Calculations with HSE06+D3 in VASP were run one candidate at a time to find which of 9 crystals of space group P6_3/mmc gives a mean nearest-neighbour distance of 2.6353 Å within 0.0090 Å.

For all candidates, the mean atomic mass was available beforehand, as listed below.

| candidate | mean atomic mass (u) |
|---|---|
| AlSe | 53.0 |
| WS2 | 82.7 |
| MoSe2 | 84.6 |
| InSe | 96.9 |
| AlS | 29.5 |
| GaSe | 74.3 |
| GaS | 50.9 |
| N | 14.0 |
| InS | 73.4 |

The candidates were ordered using a trend found in earlier results for crystals of space group P6_3/mmc: those with a higher mean atomic mass mostly had a larger mean nearest-neighbour distance.

A first calculation for N returned 1.1024 Å. To bring the value up, a higher mean atomic mass was needed. InSe, at 96.9 u, was calculated and returned 2.6393 Å. This crystal satisfied the criterion, and the search was closed.